**Selection of a crystal of prescribed band gap from crystals that contain aluminium**

Objective: one of 13 crystals that contain aluminium with a band gap of 2.356 eV, to within 0.100 eV. Method: HSE06@PBE in GPAW, one candidate per run. Crystal structures were relaxed beforehand with PBEsol. The candidates and their known mean atomic mass:

| candidate | structure | mean atomic mass (u) |
|---|---|---|
| Al3Ga2P5 | C2 | 37.5 |
| TaAlO4 | I4_1md | 45.3 |
| Y3AlIn4N8 | C222 | 54.1 |
| KNa2AlF6 | Fm-3m | 22.6 |
| AlInSe3 | R3c | 75.7 |
| AlGa2P3 | P6_3mc | 43.2 |
| MgAl2GeN4 | I-4 | 25.9 |
| AlGaHgS4 | P2 | 60.8 |
| AlGa7Sb8 | Pmm2 | 93.1 |
| LiNbAlBiO6 | Pm | 43.2 |
| Al2GaAs3 | P3m1 | 58.1 |
| Al8As7P | P3m1 | 48.2 |
| AlInP2 | Pmc2_1 | 50.9 |

Candidates are ordered using a trend found earlier for crystals that contain aluminium, in which a higher mean atomic mass mostly goes with a smaller band gap. For Y3AlIn4N8, the first candidate, the calculated band gap is 1.785 eV. The result is too low. Next is a crystal with a lower mean atomic mass: Al8As7P, with 48.2 u. It gives 2.380 eV. Al8As7P meets the target with 2.380 eV (target 2.356 eV), after two runs.